## Target minimum direct gap among crystals of four elements

Which of 12 crystals of four elements has a minimum direct gap of 2.0 eV, within 0.2 eV? Candidates are calculated one at a time with HSE06@PBE in GPAW. All crystal structures had previously been relaxed using r2SCAN. The table gives the known mean atomic mass for every candidate.

| candidate | structure | mean atomic mass (u) |
|---|---|---|
| GaIn4B3N8 | P3m1 | 42.09 |
| Cs2LiBiCl6 | Fm-3m | 69.44 |
| NaAlSi2O6 | C2/c | 20.21 |
| HgPb2B2O6 | R-3m | 66.60 |
| Mg2Cd2Te3S | Pmm2 | 86.04 |
| HfPbSO2 | P4/mmm | 89.95 |
| MgZnGa4O8 | F-43m | 35.47 |
| Cd4TeSe2S | Pmm2 | 95.91 |
| NaHSeO4 | P2_1/c | 23.85 |
| SrCaHf2O6 | Imm2 | 58.07 |
| Rb2IBrO6 | R3m | 47.37 |
| Cd6TeSe3S2 | Pm | 91.92 |

For crystals of four elements, earlier results link the mean atomic mass to the minimum direct gap. Those with a higher mean atomic mass mostly have a smaller minimum direct gap. The search makes use of this trend.

The first candidate is NaAlSi2O6, with a minimum direct gap of 7.4 eV.

The result is above the target. A higher mean atomic mass is chosen next: Mg2Cd2Te3S, with 86.04 u, which gives 1.9 eV.

This value is within the tolerance. The search ends with this crystal, after two runs.